Objective: the biaxial strain in the (0001) plane at which CoO (R-3m) has a density of 7.033 g/cm³, to within 0.007 g/cm³. Method: PBEsol as implemented in SIESTA 5.4.2. Calculations are available only at the following settings: -1, -0.5, 0, +0.5 and +1 %.

At 0 %, the initial calculation yields 7.108 g/cm³.
The current value is too high. Since stretching a crystal usually lowers its density, the next run uses +1 % and gives 7.035 g/cm³.
This lies within the tolerance, and the search ends.